Calculations with PBEsol, run in VASP, are used here to find the biaxial strain in the (001) plane that brings the volume per atom of MgCuSb (half-Heusler) to 20.226 Å³ within 0.050 Å³. The search is confined to -1.5, 0, +1.5 and +3 %, as these are the only settings at which runs can be made.

The search opens at 0 %, with a result of 19.541 Å³.

The result so far is too low, and physics points the way: stretching a crystal usually gives it more volume. Moving accordingly to +1.5 % gives 19.870 Å³.

A linear estimate puts the target at about +3.1 %. With +3 % as the closest available setting, the calculation returns 20.195 Å³.

That is within the tolerance, so the search ends after three runs.